# Picking out one of the films that contain strontium by its minimum direct gap

Which of these 9 films that contain strontium has a minimum direct gap of 0.886 eV, within 0.100 eV? I calculated the minimum direct gap one candidate at a time with r2SCAN+D3(BJ) in the unnamed code. The table lists the mean nearest-neighbour distance of each candidate, known from previous calculations.

```
candidate        crystal structure    film  mean nearest-neighbour distance (Å)
Sr2HfSnO6(100)                I4/m  11.3 Å                                 2.11
SrO2(100)                     Cmcm  12.9 Å                                 1.82
Sr2N(11-20)                   R-3m   7.6 Å                                 2.37
Sr2SnO4(110)                  Cmce  13.0 Å                                 2.14
RbSrCO3F(11-20)              P-6m2  10.5 Å                                 1.84
SrAgBiSe3(010)              P2_1/m   4.2 Å                                 2.69
Sr5TeSe4(001)                 I4/m   9.4 Å                                 3.10
SrCaSbI(110)                P4/mmm   9.9 Å                                 3.18
SrCaO4(100)                   I422  12.1 Å                                 1.82
```

Among films that contain strontium, a larger mean nearest-neighbour distance has mostly gone with a smaller minimum direct gap in earlier results, so the search uses that as a guide.

First candidate: Sr2SnO4(110). Its minimum direct gap comes out at 3.013 eV. That's too high, so next is a crystal with a larger mean nearest-neighbour distance: Sr5TeSe4(001), at 3.10 Å. It gives 2.627 eV. The result is above the target, so the next candidate should have a larger mean nearest-neighbour distance. SrCaSbI(110) has 3.18 Å and comes out at 0.819 eV. That matches the target of 0.886 eV, and the search is done after three runs.